Candidates are drawn from 11 crystals that contain tantalum, and for each in turn the minimum direct gap is calculated with HSE03 in VASP. The aim is a value of 1.4 eV, within 0.2 eV. The geometries were taken from an earlier relaxation with r2SCAN.

For all candidates the mean atomic mass is available in advance:

| candidate | mean atomic mass (u) |
|---|---|
| K2TaSbO6 (P4/mmm) | 47.69 |
| TaRuAs (half-Heusler) | 118.98 |
| TaRuP (half-Heusler) | 104.33 |
| TaBiO4 (Cmmm) | 75.65 |
| TaRuBi (half-Heusler) | 163.67 |
| LuScTa2O8 (P2) | 59.15 |
| Li2TaNbO6 (Fm-3m) | 38.37 |
| TaRuSb (half-Heusler) | 134.59 |
| YScTa2O8 (P2) | 51.98 |
| K2TaNbO6 (P4mm) | 44.80 |
| NaLiTa2O6 (Cmmm) | 48.78 |

For crystals that contain tantalum, earlier calculations indicate that the minimum direct gap is mostly smaller where the mean atomic mass is higher. The selection of candidates follows this trend.

NaLiTa2O6 is taken first. Its minimum direct gap is 4.0 eV. The result exceeds the target. The next candidate is therefore TaRuSb, whose mean atomic mass is higher at 134.59 u, and it yields 2.4 eV. The value lies above the target, so TaRuBi, whose mean atomic mass of 163.67 u is higher, is calculated next, giving 1.3 eV. The crystal sought is TaRuBi: its value of 1.3 eV meets the target of 1.4 eV, reached after three runs.